Dependence of the density of FeNiPt2 (P4/mmm) on biaxial strain in the (001) plane

The aim was to find the biaxial strain in the (001) plane at which the density of FeNiPt2 (P4/mmm) reached 15.401 g/cm³, within 0.020 g/cm³. This was determined by calculations with r2SCAN in VASP 6.6.1. Runs were possible only at the following settings: -1.5, -0.75, 0, +0.75 and +1.5 %.

The initial setting was +1.5 %, for which 15.301 g/cm³ was obtained. The current value was too low, and because stretching a crystal usually lowers its density, the search turned to the side this implied. At 0 % the result was 15.484 g/cm³. A linear estimate from the last two runs placed the target near +0.68 %. The run was made at the closest available setting, +0.75 %, and gave 15.390 g/cm³. As this was within the tolerance, the search stopped at that point.